This search goes through 13 crystals that contain gallium for a formation energy of −0.21 eV/atom, within 0.05 eV/atom. PBE calculations in VASP treat one candidate at a time. Below is the volume per atom for each candidate, as found in earlier calculations.

| candidate | volume per atom (Å³) |
|---|---|
| Al6GaBN8 (P-42m) | 10.12 |
| GaAgTe2 (R3m) | 32.28 |
| ScAlGa2O6 (R-3) | 10.23 |
| GaAl3N4 (P3m1) | 10.91 |
| Tm2V3Mn2Ga12 (R-3m) | 16.72 |
| LiGaIr4O8 (F-43m) | 11.81 |
| Al3Ga2As5 (I-4m2) | 23.63 |
| Al2Ga3SbAs4 (R3m) | 24.89 |
| AlGaSbN (Pc) | 18.65 |
| Y4GaN5 (R3m) | 17.14 |
| Ga3Au (Fm-3m) | 18.64 |
| Ga7Sb3P4 (R3) | 24.32 |
| AlGaIn2Sn8P4 (P-6m2) | 24.76 |

For crystals that contain gallium, earlier results link a larger volume per atom to a higher formation energy in most cases, which helps pick the next candidate.

The search starts with ScAlGa2O6, which gives −2.49 eV/atom.

That is too low, so the next candidate has a larger volume per atom: GaAgTe2, at 32.28 Å³. It gives −0.21 eV/atom.

The result lies within the tolerance, so this is the crystal being sought.